Calculations with LDA (VWN) in FLEUR MaX-R8.1 are made, one candidate after another, to find which of 15 crystals that contain cobalt reaches a density of states near the Fermi level of 0.793 states/eV per atom within 0.050 states/eV per atom. Before these calculations, the structures were relaxed with a different method, PBE. The mean atomic mass is already known for each candidate and is listed below:

```
candidate    structure  mean atomic mass (u)
Fe4Co           I4/mmm                    56
Co2AgIr         P4/mmm                   104
Al2CoNi         P4/mmm                    43
CoRuSiGe          P4mm                    65
Co2Mo      cubic Laves                    71
CoNiPd           P-6m2                    75
MnCoPdPt          Pmmm                   104
FeCo2Pd           P4mm                    70
CoNiPdPt          Pmmm                   105
FeCo         CsCl type                    57
TiCoNiSi6         P3m1                    37
NbCo2Ru         P4/mmm                    78
CoPtSiGe            Pm                    89
FeCoSiGe          P4mm                    54
InCoAu2Sn         P3m1                   137
```

Within crystals that contain cobalt, earlier calculations show that a higher density of states near the Fermi level mostly accompanies a higher mean atomic mass. Candidates are chosen with this in mind.

The first candidate is FeCoSiGe, for which the density of states near the Fermi level comes out as 0.708 states/eV per atom.

This is too low, so a crystal with a higher mean atomic mass is taken next: FeCo, whose mean atomic mass is 57 u. It gives 0.811 states/eV per atom.

This crystal is the one sought, and the search concludes after two runs.